Search among indium-doped crystals for a target maximum gap near the Fermi level

The task is to find which of 13 indium-doped crystals has a maximum gap near the Fermi level of 3.08 eV, to within 0.10 eV. The maximum gap near the Fermi level is calculated for one candidate at a time with HSE06 in the unnamed plane-wave code.

The distance to the site's neighbours of each candidate is known from earlier calculations and is listed below.

```
candidate,crystal structure,defect,mean distance to neighbours (Å)
GeS2,I-42d,"In-doped, cell of 48 atoms",2.4578
MgGa2SiN4,I-42m,"In-doped, cell of 40 atoms",2.1096
AgGaS2,I-42d,"In-doped, cell of 32 atoms",2.4603
GaAgTe2,I-42d,"In-doped, cell of 32 atoms",2.7950
ZnGeO3,R3c,"In-doped, cell of 40 atoms",2.0690
MgGeN2,Pna2_1,"In-doped, cell of 32 atoms",2.1056
SiGe4SnN8,I-4,"In-doped, cell of 28 atoms",2.0974
ZnCu2SiS4,Pmn2_1,"In-doped, cell of 32 atoms",2.6447
YAl3B4O12,R32,"In-doped, cell of 40 atoms",1.9523
LiNbO3,R3c,"In-doped, cell of 40 atoms",2.1208
ScVO4,I4_1/a,"In-doped, cell of 24 atoms",2.0832
CdGeAs2,I-42d,"In-doped, cell of 40 atoms",2.6682
ZnCuAgSnTe4,I-4,"In-doped, cell of 32 atoms",2.8002
```

Among indium-doped crystals, a larger distance to the site's neighbours has generally gone with a smaller maximum gap near the Fermi level in earlier results, and the search is steered accordingly. The first candidate is In-doped SiGe4SnN8, with a maximum gap near the Fermi level of 1.32 eV. This is below the target, so a crystal with a smaller distance to the site's neighbours was chosen next: In-doped YAl3B4O12, whose distance to the site's neighbours is 1.9523 Å. It gives 6.29 eV. The last two results, joined by a straight line, point to a distance to the site's neighbours of about 2.0460 Å. In-doped ZnGeO3, with 2.0690 Å, is the closest remaining candidate and gives 3.09 eV. That matches the target of 3.08 eV, so this is the crystal being looked for.